Finding the strain along [100] under uniaxial stress that gives Zn2Cd3HgS6 (Cm) a chosen volume per atom

Using LAMMPS 22 Jul 2025 with Stillinger-Weber, we search for the strain along [100] under uniaxial stress at which the volume per atom of Zn2Cd3HgS6 (Cm) equals 23.024 Å³ within 0.020 Å³. Calculations are possible at -1.2, 0, +1.2 and +2.4 %, but not at any setting in between.

At 0 %, the first calculation gives 23.098 Å³. The value so far is too high. Since stretching a crystal usually gives it more volume, the next setting should be -1.2 %, which gives 22.976 Å³. Neither -1.2 % nor 0 % gives a result within the tolerance, even though the target of 23.024 Å³ lies between them and they are adjacent settings. The closest result is that of -1.2 %, namely 22.976 Å³, and a linear estimate places the target at about -0.7 %.